Among 8 crystals of three elements, we look for a reflectance at 589 nm of 23.67 %, allowing 1.00 %. Candidates are calculated one after another with MGGAC in VASP 6.6.1. The crystal structures were relaxed beforehand with r2SCAN. For each candidate, the band gap is already known from earlier calculations:

| candidate | structure | band gap (eV) |
|---|---|---|
| Pb3Te2Se | I4/mmm | 0.923 |
| Lu3AlN | Pm-3m | 0.000 |
| CuInS2 | P-4m2 | 0.620 |
| YCuS2 | P-4m2 | 1.812 |
| Y3AlN | Pm-3m | 0.000 |
| Ge3Te2Se | I4/mmm | 0.170 |
| TiSnF6 | Fm-3m | 2.548 |
| TiSnBr6 | Fm-3m | 1.471 |

We are guided by a trend from earlier results for crystals of three elements: a larger band gap mostly comes with a lower reflectance at 589 nm.

Our first calculation, for Ge3Te2Se, yields 71.86 %. The value is above the target. The next candidate should have a larger band gap. TiSnF6 has 2.548 eV, and it gives 6.93 %. A straight line through the last two results puts the target at a band gap of about 1.935 eV. The closest remaining candidate is YCuS2 (1.812 eV), which gives 24.57 %. This is the crystal we were after, which completes the search.